## Searching crystals that contain yttrium for a crystal with the wanted mean nearest-neighbour distance

Which of 10 crystals that contain yttrium has a mean nearest-neighbour distance of 2.318 Å, to within 0.050 Å? I answer it with r2SCAN in GPAW, one candidate after another. Here is the known mean atomic mass of every candidate.

```
candidate,structure,mean atomic mass (u)
YS,rock salt,60.48
Rb2NaYCl6,Fm-3m,49.55
YScInN3,Imm2,48.45
LiY2Al,Heusler,52.93
LaYMgOs,F-43m,110.59
Y2ScInN4,P2/m,49.20
YTiO3,cubic perovskite,36.95
YNi2Si2,I4/mmm,52.49
NaYCo4O8,F-43m,33.97
YScSi2O7,C2,27.46
```

Among crystals that contain yttrium, a higher mean atomic mass mostly goes with a larger mean nearest-neighbour distance, according to earlier results. That guides which candidate I try. My first calculation is for LaYMgOs and gives 3.139 Å. That is too high, so I take a crystal with a lower mean atomic mass next: YS, whose mean atomic mass is 60.48 u. It gives 2.760 Å. Too high, so I move to a lower mean atomic mass. YTiO3 has 36.95 u and comes out at 2.093 Å. A linear estimate places the target at a mean atomic mass near 44.89 u. Among the remaining crystals, YScInN3 with 48.45 u is closest. It gives 2.298 Å. That is within the tolerance, so this is the crystal the search was for.